Search among crystals that contain potassium for a given mean nearest-neighbour distance

Which of 12 crystals that contain potassium has a mean nearest-neighbour distance of 3.339 Å, within 0.050 Å? We calculate the mean nearest-neighbour distance for one candidate at a time with PW91 in SIESTA 5.4.2. For all candidates, the mean atomic mass is known in advance:

```
candidate            mean atomic mass (u)
KNbS2 (P6_3/mmc)                    49.03
K2Se (antifluorite)                 52.39
KTiO3 (P4mm)                        26.99
KLaTi2O6 (Amm2)                     36.97
K10N3Cl (P-6m2)                     33.46
KBrO4 (I4_1/a)                      30.50
KSrI3 (P4/mbm)                     101.48
KLiTe2 (P6_3/mmc)                   75.31
CsKY2Cd2N4 (I-42m)                  63.07
KScNb2O6 (P4/mmm)                   36.59
KScHf2O6 (Pmm2)                     53.70
KLaHf2O6 (P4/mmm)                   63.10
```

For crystals that contain potassium, earlier results link the two properties. Those with a higher mean atomic mass mostly have a larger mean nearest-neighbour distance. The next candidate is chosen on this basis.

1. The search begins with KBrO4, which gives 1.860 Å.
2. This is too low. So a crystal with a higher mean atomic mass is next: KSrI3, with 101.48 u. It gives 3.366 Å.

The search is complete. This is the crystal it was looking for.